Which thickness of a film with (110) faces gives AlCo (CsCl type) a density of states near the Fermi level of 0.531 states/eV per atom, within 0.020 states/eV per atom, is determined here by calculations with PBE in SIESTA. Runs could be performed at 6, 8.1, 10.1 and 12.1 Å and at no other settings.

A first calculation at 10.1 Å gives 0.626 states/eV per atom. A second run at 8.1 Å is needed, because the value is too high and one run does not reveal which way to move. It gives 0.752 states/eV per atom.

The last step went the wrong way, so the next run is at 12.1 Å, on the other side. It gives 0.535 states/eV per atom. The result falls within the tolerance, which concluded the search.

All of the runs just described appear in the table below, arranged in the order they were performed.

| thickness (Å) | DOS within 0.2 eV of the Fermi level (states/eV per atom) |
|---|---|
| 10.1 | 0.626 |
| 8.1 | 0.752 |
| 12.1 | 0.535 |